Using r2SCAN in the unnamed code, we look for a crystal with a minimum optical phonon frequency of 27.74 cm⁻¹, within 4.00 cm⁻¹, among 9 crystals of space group P3m1. The candidates are calculated one by one.

The following table shows the bulk modulus for all candidates, known from earlier calculations.

```
candidate   bulk modulus (GPa)
Zr2MoC2N                 259.9
SnPbC2                   115.3
Ga3InSb4                  48.1
AlGa3In2N6               173.4
TaNbMoP3                 208.6
AlGaIn4Sb6                46.1
AlGaInP3                  80.6
SiGe7                     74.9
TiTaMoP3                 186.8
```

Among crystals of space group P3m1, earlier results show the minimum optical phonon frequency mostly rising with the bulk modulus: a higher bulk modulus usually means a higher minimum optical phonon frequency. This guides the search. First we calculate TaNbMoP3 and obtain 142.73 cm⁻¹. The value is too high, so we choose AlGaIn4Sb6, which has a lower bulk modulus of 46.1 GPa. The calculation gives 24.64 cm⁻¹. This lies within the tolerance of the target, so we have found our crystal.